There are 12 crystals with the fluorite structure to choose from. The aim is a density of 5.11 g/cm³, within 0.20 g/cm³. Candidates are calculated one after the other with rSCAN in VASP 6.6.1.

Below, the candidates appear with their known mean atomic mass.

| candidate | mean atomic mass (u) |
|---|---|
| SiO2 | 20 |
| PbCl2 | 93 |
| NiGe2 | 68 |
| LaI2 | 131 |
| CoSi2 | 38 |
| HgF2 | 80 |
| CaCl2 | 37 |
| CdF2 | 50 |
| CaF2 | 26 |
| RuSi2 | 52 |
| NiSi2 | 38 |
| MgF2 | 21 |

For crystals with the fluorite structure, earlier results indicate that the mean atomic mass and the density tend to rise together. This informs which candidate to try. First, MgF2 is calculated. Its density is 3.53 g/cm³. Too low. We move to a higher mean atomic mass and select CdF2, with 50 u. There the value is 6.37 g/cm³. A linear estimate from the last two results points to a mean atomic mass near 37 u. The closest candidate left is CaCl2, with 37 u. Its value is 2.47 g/cm³. This is too low. The next candidate should have a higher mean atomic mass. We take CoSi2, with a mean atomic mass of 38 u. It gives 5.10 g/cm³. The search is complete after four runs. This is the crystal sought.